For AlInO3 (P6_3/mmc), the biaxial strain in the (0001) plane that gives a minimum direct gap of 2.804 eV, within 0.010 eV, is sought here with PBE in VASP 6.6.1. Relaxation of the structures had been done with r2SCAN in advance. Calculations can be carried out only at the following settings: -1.5, -0.75, 0, +0.75 and +1.5 %.

A first run at 0 % yields 2.710 eV. Too low so far. With only one run the direction is unknown, so -1.5 % is tried next and gives 2.849 eV. A straight line through the last two runs reaches the target at about -1.01 %. The nearest available setting is -0.75 %, which gives 2.779 eV. No setting meets the tolerance. The target of 2.804 eV lies between the results for -1.5 % and -0.75 %, which are neighbouring settings, but neither result is close enough. The closest is -0.75 %, with 2.779 eV. A straight line between the two results reaches the target at about -1.02 %.